Task: among 10 crystals that contain phosphorus, find one with a maximum atomic spin moment of 1.80 μB (tolerance 0.20 μB). Method: PBE+U, in VASP 6.6.1, one candidate per run.

The volume per atom of each candidate is known from earlier calculations:

| candidate | volume per atom (Å³) |
|---|---|
| SrCo2P2O8 (P-1) | 14.13 |
| CrSb6P2O16 (C2) | 14.16 |
| VPO4 (Cmcm) | 11.29 |
| RbNiP3O9 (P-6c2) | 14.08 |
| BaEuGe4P4 (P4_2mc) | 24.46 |
| SrGd2AlP3 (Cmce) | 23.74 |
| GdFe8AsP4 (Pmmn) | 12.55 |
| Mn2P3O10 (P2_1/m) | 12.37 |
| MnCo3P4O16 (Pm) | 11.72 |
| LiVPO5 (Aem2) | 11.44 |

Earlier results for crystals that contain phosphorus show that those with a larger volume per atom mostly have a larger maximum atomic spin moment. This guides the choice among the candidates.

Starting with SrCo2P2O8, the maximum atomic spin moment comes out as 2.73 μB. Since the last result is too high, the next candidate has a smaller volume per atom: Mn2P3O10, at 12.37 Å³, giving 4.38 μB. Against the rule of thumb, Mn2P3O10 moved the result away from the target. Volume per atom alone does not decide, and the search goes on. Since the last result is too high, the next candidate has a smaller volume per atom: VPO4, at 11.29 Å³, giving 1.91 μB. The result matches the target 1.80 μB, so this is the crystal looked for. The search stops after three runs.